Here we search among crystals. There are 15 crystals that contain tin to choose from. We want a band gap of 5.187 eV (within 0.100 eV). Each calculation uses GPAW with HSE06@PBE and covers one candidate. Keep in mind where the structures come from. They were relaxed earlier with PBE.

The table below lists the mean atomic mass of each candidate. These values are already known.

\begin{tabular}{lrr}
\hline
candidate & structure & mean atomic mass (u) \\
\hline
Si3SnO8 & Immm & 27.6 \\
CdSnO3 & Pnma & 55.8 \\
ZnSnAsP & I2\_12\_12\_1 & 72.5 \\
GeSn3O8 & C2/m & 46.4 \\
ZnSnO3 & Pnma & 46.4 \\
NaSnIBr2 & P4/mmm & 85.7 \\
CsSnICl2 & P4/mmm & 89.9 \\
ZnCdSn2O6 & Cm & 51.1 \\
Cs2Sn2Br3Cl3 & P4mm & 84.9 \\
MgSnPb3Te2Se3 & Cm & 125.7 \\
Si9Sn & I-4 & 37.1 \\
Si11Sn & Cm & 35.6 \\
ZrSi2SnO8 & Immm & 32.8 \\
BeSnP2 & I-42d & 47.4 \\
Rb2Sn2I3Cl3 & Pmmm & 89.5 \\
\hline
\end{tabular}

For crystals that contain tin, past results show a trend. When the mean atomic mass is higher, the band gap is mostly smaller. We let this guide the search.

Our first calculation is for Cs2Sn2Br3Cl3. It gives 1.111 eV. Since the value is too low, a crystal with a lower mean atomic mass is chosen next. This is Si3SnO8, with 27.6 u, and it gives 5.225 eV. This crystal is the one we were looking for.